## Tuning the mean nearest-neighbour distance of NiCu2 (I4/mmm) by thickness of a film with (001) faces

We ask at which thickness of a film with (001) faces the mean nearest-neighbour distance of NiCu2 (I4/mmm) reaches 2.455 Å, within 0.001 Å, and answer with PBEsol calculations in GPAW. Runs are available at 5.3, 10.6, 15.8 and 21.1 Å and at no other setting.

We start at 21.1 Å and obtain 2.473 Å. With the first run at an end setting already too high, the search continues in the one direction left open. It tries 15.8 Å and obtains 2.469 Å.

Still short of the target, we push on in the same direction to 5.3 Å, which gives 2.455 Å. This falls inside the tolerance, and no further run is needed.